The share of Ge replaced by Al is sought at which the lattice parameter c of Hf2Ge (I4/mcm) reaches 5.313 Å, within 0.002 Å. This is answered by calculations with PET-OMat-S in UPET 0.3.1. Only the settings 0, 25, 50, 75 and 100 % are available for runs.

The starting point is 100 %. There, 5.257 Å is found. Too low a value was returned by the first run. That run had been made at an extreme setting. For this reason the remaining candidates all lie on one side, and 50 % is taken next. The result is 5.307 Å. The last change helped, but not enough. So the search goes further, to 25 %. There, 5.309 Å is found. The step went the right way. It fell short, so 0 % is taken next. It gives 5.314 Å. With this, the tolerance is met after four runs. No further runs are made. For exactly 5.313 Å, about 5.0 % would be needed. This is found by interpolation between the runs.